## Dependence of the shear modulus of HfC (rock salt) on the pressure

At what pressure does the shear modulus of HfC (rock salt) come to 208.7 GPa, within 1.0 GPa? To find out, calculations were run with PBEsol in VASP 6.6.1. Calculations are available only at the settings 0, 4, 8 and 12 GPa.

The first run, at 0 GPa, gives 194.9 GPa. The result of the first run, made at an end of the range, is too low. Only settings on one side are left, and 4 GPa comes next, giving 201.7 GPa.

The last two results, joined by a straight line, point to about 8.1 GPa. Since the nearest available setting is 8 GPa, the next run is made there. It gives 208.1 GPa. Since this value is within the tolerance of the target value, no further runs are needed.

Each run mentioned above appears in the table below, listed in the order of its calculation.

```
pressure (GPa)  shear modulus (GPa)
0                             194.9
4                             201.7
8                             208.1
```